At what biaxial strain in the (0001) plane does Y (hcp) get a c-axis product of resistivity and mean free path of 6.283 ×10⁻¹⁶ Ω m², within 0.004 ×10⁻¹⁶ Ω m²? Calculations with PBEsol in the unnamed code answer that. Runs were only possible at 0, +0.5, +1 and +1.5 %, so the answer is limited to those points.

Starting at +1 %, the result is 6.211 ×10⁻¹⁶ Ω m². The result falls short, but one point can't tell which way to move. At +0.5 %, the second run gives 6.282 ×10⁻¹⁶ Ω m². That matches 6.283 ×10⁻¹⁶ Ω m² within tolerance, so the search is done.